We want to find, among 11 crystals that contain silicon, a crystal with a mean nearest-neighbour distance of 2.49 Å, allowing 0.04 Å either way. The mean nearest-neighbour distance is calculated one candidate after another with LDA in CP2K 2026.2.

The mean atomic mass is already known for every candidate and is listed in the table below.

```
candidate          mean atomic mass (u)
Cu2HgSiTe4 (Ama2)                 108.3
Si3Sn2 (Imm2)                      64.3
Si8Sn5C (R3m)                      59.3
CaMgSiCO6 (R3)                     20.0
YScSi2O7 (C2)                      27.5
Si5Ge3 (P-4m2)                     44.8
SiGe3 (Pmn2_1)                     61.5
Si7Sn (R3m)                        39.4
Si5C (I-4m2)                       25.4
Si2CO6 (C222)                      18.2
Si4C (C2/m)                        24.9
```

For crystals that contain silicon, earlier results indicate that mean atomic mass and mean nearest-neighbour distance mostly rise together: those with a higher mean atomic mass tend to have a larger mean nearest-neighbour distance. We let this steer the search.

The search opens with Cu2HgSiTe4, whose mean nearest-neighbour distance is 2.57 Å.

This is too high, so we turn to a crystal with a lower mean atomic mass: SiGe3, whose mean atomic mass is 61.5 u. It gives 2.37 Å.

The value lies below the target, so the next candidate should have a higher mean atomic mass. We take Si3Sn2, with 64.3 u, and obtain 2.48 Å.

With this result the search ends, since the crystal matches the target of 2.49 Å.